Among 10 crystals of space group Cm, the one with a bulk modulus of 41 GPa, within 8 GPa, was sought by calculating one candidate after another with PET-OMAD-S in UPET. Earlier calculations give the mean nearest-neighbour distance of every candidate, and these values are collected in the following table.

| candidate | mean nearest-neighbour distance (Å) |
|---|---|
| VW3CN3 | 1.9683 |
| Al2B3P4N | 1.8574 |
| ZnCdHgSe3 | 2.5088 |
| AlIn2BAs4 | 2.3200 |
| WMoAs2P2 | 2.3622 |
| MgCd7Te5Se3 | 2.6969 |
| HfTiC2 | 2.1862 |
| In3SbTe5Se | 2.8641 |
| ZnHg3Te2S2 | 2.5250 |
| Ga3InN4 | 1.9689 |

The choice of candidates was guided by a trend seen earlier for crystals of space group Cm: where the mean nearest-neighbour distance is larger, the bulk modulus is mostly lower.

The first candidate is ZnCdHgSe3, whose bulk modulus comes out as 55 GPa. Being too high, the result leads to MgCd7Te5Se3, a candidate with a larger mean nearest-neighbour distance of 2.6969 Å. Its calculation gives 43 GPa. This is the crystal that was sought, and the search ends here.